Screening crystals that contain lutetium for a target maximum zone-centre phonon frequency without LO shift

Target: a maximum zone-centre phonon frequency without LO shift of 672.91 cm⁻¹ within 20.00 cm⁻¹, among 13 crystals that contain lutetium. Each candidate is calculated in turn with SevenNet-l3i5 in SevenNet.

Each candidate's mean atomic mass is known beforehand and listed below.

```
candidate,structure,mean atomic mass (u)
LaLuF6,P2/m,53
Lu2YAlO6,P4/mmm,56
LuTaO4,Pnc2,70
LuTaO4,P-4m2,70
LuYAl2O6,P2_1/c,41
LuYAl2O6,P4/mmm,41
LaLuO3,I4/mcm,72
CsLuTi2O6,Amm2,50
LuYZrTa,Pmm2,134
Lu2AlGaO6,R3,54
LuPt4P2,P4_2/mnm,145
LuAlSi2O7,C2/c,34
LaLuSO2,P3m1,76
```

Earlier results for crystals that contain lutetium show that a higher mean atomic mass mostly goes with a lower maximum zone-centre phonon frequency without LO shift. This guides the choice among the candidates.

The search starts with LuTaO4 (Pnc2), whose maximum zone-centre phonon frequency without LO shift comes out as 800.56 cm⁻¹. Too high, hence a higher mean atomic mass. LaLuO3, at 72 u, gives 740.94 cm⁻¹. The result is too high, so LaLuSO2 follows, with a higher mean atomic mass of 76 u. It yields 677.72 cm⁻¹. With the result inside the tolerance of the target, this crystal is the one sought. The search took three runs.